Which thickness of a film with (001) faces gives Al2O3 (C2/m) a surface energy of 1.144 J/m²? The tolerance is 0.030 J/m². Runs with PBEsol in Quantum ESPRESSO 7.5 settle this. Runs are available only at the following settings: 5.5, 10.9, 16.4 and 21.9 Å.

Run one is at 16.4 Å. It gives 1.670 J/m². The result is too high. A second point is needed to find the direction. At 21.9 Å the value is 1.671 J/m².

The last step went the wrong way. The next run is on the other side, at 10.9 Å. It gives 1.656 J/m². The direction was right, the step too short. A run at 5.5 Å goes further. The result is 1.126 J/m². The result matches the target of 1.144 J/m² within the tolerance. The search stops after four runs.